Target: a work function of 4.044 eV, within 0.080 eV, among 11 films that contain mercury. Method: PBE in the unnamed plane-wave code, one candidate per run.

Before the search starts, the mean nearest-neighbour distance of the candidates is already available from earlier calculations. The values are collected here.

```
candidate          crystal structure                    film  mean nearest-neighbour distance (Å)
Ba4CdHgSn2(10-10)               R-3m                   5.2 Å                                 3.43
NaHg2(10-11)                  P6/mmm                  10.7 Å                                 3.09
ZnHgPd2(101)                       –  9 Å, Hg at the surface                                 2.64
Au9HgSn2(100)                     C2                   8.7 Å                                 2.80
MgHgS2(110)                   P4/mmm                  13.6 Å                                 2.65
FeHgPt2(110)                  P4/mmm                   8.1 Å                                 2.66
Ti2AlHg(110)                       –  8 Å, Hg at the surface                                 2.82
GaHg2PtPb2(11-20)               R-3m                   9.5 Å                                 2.86
Sr3Hg2(100)                   P4/mbm                  13.7 Å                                 3.38
TiCo2Hg(110)                 Heusler                   8.6 Å                                 2.44
SrAg2Hg(001)                    Cmcm                   3.8 Å                                 2.96
```

In earlier results for films that contain mercury, those with a larger mean nearest-neighbour distance mostly had a smaller work function. This trend is used to decide which candidate to try next. The first candidate is ZnHgPd2(101), with a work function of 4.578 eV. The result lies above the target, which points to a larger mean nearest-neighbour distance. The next candidate is GaHg2PtPb2(11-20), with 2.86 Å, and it gives 4.128 eV. From the last two points, a straight line suggests a mean nearest-neighbour distance of about 2.90 Å. Among those left, SrAg2Hg(001) is closest at 2.96 Å. Its result is 4.060 eV. This crystal is the one that was looked for, so the search ends here.